The question was which of 12 crystals of space group Pmm2 had a mean nearest-neighbour distance of 2.564 Å, within 0.010 Å. The mean nearest-neighbour distance was calculated for one candidate at a time with EAM in LAMMPS. For all candidates, the mean atomic mass was known beforehand:

```
candidate,mean atomic mass (u)
CoCu5AgPt,84.95
AgAuPt2,173.75
CoAg3,95.64
Fe3Co4Pd4Pt,85.34
NiCu7Ag2Pt2,92.45
Co2Ni3Pd2Pt,87.73
Co4NiCu5Pt2,83.53
AgPtMo2,123.71
Ag3Au,130.15
CoNi2Cu6Pt3,95.24
Fe8Co4Ni3Pd,60.31
Fe2PdPt,103.30
```

For crystals of space group Pmm2, earlier results indicated that the mean nearest-neighbour distance was mostly larger where the mean atomic mass was higher. This rule guided the search.

The calculation for CoCu5AgPt, the starting candidate, gave 2.543 Å. The value lay below the target, so NiCu7Ag2Pt2, with a higher mean atomic mass (92.45 u), followed. It gave 2.570 Å. As this crystal met the target of 2.564 Å, it was taken as the result of the search.